# MgZnO2 (P-4m2): choosing the share of Zn replaced by Hg to reach a target lattice parameter a

The target is a lattice parameter a of 3.25 Å for MgZnO2 (P-4m2), with a tolerance of 0.01 Å. We vary the share of Zn replaced by Hg and calculate each setting with PBEsol in Quantum ESPRESSO. We can run the calculation at 0, 33.3, 66.7 and 100 %, and at no other setting.

We start at 66.7 % and obtain 3.39 Å.

The result lies above the target, but a single run says nothing about the direction. A second run at 0 % gives 3.25 Å.

This is within the tolerance, so the search ends here.